We look for the biaxial strain in the (001) plane at which FeNi2 (I4/mmm) has a volume per atom of 10.85 Å³, within 0.01 Å³. All runs use PBEsol in the unnamed plane-wave code. Calculations can be run at 0, +0.8, +1.6 and +2.4 % and at no other settings.

The first result, at 0 %, is 10.63 Å³. The value so far is too low. Since stretching a crystal usually gives it more volume, the next run used +0.8 %, which gave 10.71 Å³. By a straight line through the last two points, the target lies near +2.20 %. At +2.4 %, the closest available, the result is 10.85 Å³. The result meets the target of 10.85 Å³ within tolerance, and the search is complete.